At which thickness of a film with (001) faces does the mean nearest-neighbour distance of Hf2Cu (I4/mmm) come to 2.745 Å, within 0.002 Å? I used PET-OMAD-S calculations in UPET to find out. The answer has to come from runs at 5.5, 11, 16.5 and 22 Å, as I cannot run at any other setting.

The first run, at 22 Å, gives 2.786 Å. The first run was at an extreme setting and gave a value that was too high. Only settings on one side of it remain, so I continued with 16.5 Å, which gives 2.779 Å.

The last step went the right way but not far enough, so I ran 11 Å, further on. It gives 2.763 Å. The change went the right way but fell short. Going further, to 5.5 Å, gives 2.745 Å. That result lies close enough to the target of 2.745 Å, and the search stops after four runs.